The task is to find which of 12 crystals of two elements has an entropy at 298 K of 13.9 J/(K·mol of atoms), within 1.0 J/(K·mol of atoms). The entropy at 298 K is calculated for one candidate at a time with PBEsol in VASP. Values of mean nearest-neighbour distance for each candidate, from earlier calculations, are listed below.

```
candidate,structure,mean nearest-neighbour distance (Å)
InPt3,Cu3Au type,2.8235
TiAl4,I4/mmm,2.7926
ScRh3,Cu3Au type,2.7381
SrI2,fluorite,3.4242
LuNi2,cubic Laves,2.6065
PtMo,Pmma,2.7177
NbN,WC type,2.2153
Ag3Ir,Cu3Au type,2.8190
TiAl3,Cmmm,2.7309
ZnRh,CsCl type,2.5768
HfAu2,I4/mmm,2.8702
GeO2,Pa-3,1.9255
```

Earlier results show that entropies at 298 K of crystals of two elements mostly rise with their mean nearest-neighbour distances. The choice of candidates follows this.

For InPt3, the first candidate, the calculated entropy at 298 K is 41.2 J/(K·mol of atoms). Too high. Moving to a smaller mean nearest-neighbour distance, the next run is GeO2 (mean nearest-neighbour distance 1.9255 Å), with a result of 14.2 J/(K·mol of atoms). The result matches the target, which identifies this crystal as the one sought and ends the search.